This section searches for the biaxial strain in the (0001) plane that gives Hf (hcp) a strain normal to the plane of 0.7 %, within 0.1 %, using AM05 in VASP 6.6.1. Only the settings -2, -1, +1 and +2 % can be used for runs.

We start at −2 % and obtain 1.4 %.

The current value is too high. Since a crystal that is stretched in a plane usually gets thinner across it, the next setting has to lie on the side that corrects this, which is −1 %. It gives 0.7 %.

That is close enough to 0.7 % to fall within the tolerance, and the search stops after two runs.